## Searching among crystals that contain nickel for a given density

The question addressed here is which of 10 crystals that contain nickel has a density of 8.152 g/cm³, within 0.200 g/cm³. The density is calculated with PBE in SIESTA for one candidate at a time. The mean atomic mass of each candidate is already known and is listed in the table below.

```
candidate	structure	mean atomic mass (u)
Al3Ni3CuPt	P4mm	64.46
CoNi6IrSi4Ge4	Pm	62.89
NaLiNi4O6	P-3m1	30.06
TaNiSi	half-Heusler	89.24
NiPdSi2	P4mm	55.32
HfCoNiSi2	F222	70.46
Co4NiSi10	I4/m	38.35
CoNiSi2	Pmn2_1	43.45
BaNiCuAs2	I-4m2	81.88
Ni2Cu3Ag	Amm2	69.32
```

Previous results for crystals that contain nickel suggest a common trend: where the mean atomic mass is higher, the density is mostly higher as well, and the search draws on this.

1. Starting with HfCoNiSi2, the calculation gives a density of 8.621 g/cm³.
2. The result lies above the target, so the next candidate should have a lower mean atomic mass. This is CoNi6IrSi4Ge4, whose mean atomic mass is 62.89 u, and it yields 7.846 g/cm³.
3. Drawing a straight line through the two most recent results places the target near a mean atomic mass of 65.88 u, so Al3Ni3CuPt, the closest of those left at 64.46 u, is calculated next and yields 8.572 g/cm³.

Across the three runs carried out, no crystal met the requirement. The guiding rule and the values already obtained indicate that the desired mean atomic mass should lie between 62.89 u and 64.46 u, and because none of the untried candidates falls inside these bounds, the search was brought to an end. The nearest value was found for CoNi6IrSi4Ge4, namely 7.846 g/cm³.